Here the task is to find, among 10 crystals that contain aluminium, a crystal with a band gap of 4.85 eV, within 0.20 eV. The band gap is calculated in VASP with r2SCAN+rVV10, candidate by candidate. Previous calculations provide the volume per atom for all candidates.

```
candidate,volume per atom (Å³)
AlN (zinc blende),10.38
Al2GaN3 (Imm2),10.69
AlCo (CsCl type),11.17
ScAlH6 (R-3),7.22
Al2Cu (P4/mmm),15.79
AlN (wurtzite),10.35
TiAl3 (Pmm2),15.88
AlNi (CsCl type),11.66
ScAlH6 (Fm-3m),11.92
TiAl3 (I4/mmm),15.57
```

Among crystals that contain aluminium, a larger volume per atom has mostly gone together with a smaller band gap in earlier results, and the choice of candidates follows this trend.

The calculation for the first candidate, TiAl3 (Pmm2), yields 0.00 eV.

The result is too low. The next candidate therefore has a smaller volume per atom: AlN (wurtzite), at 10.35 Å³, which gives 4.91 eV.

With this result the search is complete after two runs, and this crystal is the one sought.